# The volume per atom of crystals of space group R3m that contain chlorine and a search for a chosen value

In this part I wanted to find out which of 10 crystals of space group R3m that contain chlorine has a volume per atom of 16.5 Å³, within 0.7 Å³. I calculated the volume per atom for one candidate at a time with PET-OMat-S in UPET. The table below lists the mean atomic mass of each candidate, which was already known.

```
candidate   mean atomic mass (u)
NaTiNCl                     30.1
In2GeI3Cl3                  87.7
Ni3Sn2PCl                   68.6
NaYBr2Cl2                   57.1
CsYBr2Cl2                   75.4
RbYBr2Cl2                   67.5
Hg2PCl                     116.9
CrCuAsCl                    56.5
AlCuNCl                     35.0
KYBr2Cl2                    59.8
```

Earlier results for crystals of space group R3m that contain chlorine show that those with a higher mean atomic mass mostly have a larger volume per atom. I used this to guide my choice. The first candidate I calculated was RbYBr2Cl2, and its volume per atom came out as 33.1 Å³. Because the result was too high, I looked for a lower mean atomic mass and chose NaTiNCl at 30.1 u. I got 15.2 Å³. The straight line through the two most recent results meets the target at a mean atomic mass of about 32.8 u. The nearest candidate still left was AlCuNCl (35.0 u), which gave 16.6 Å³. This crystal matches the target of 16.5 Å³ within the tolerance, which ended my search.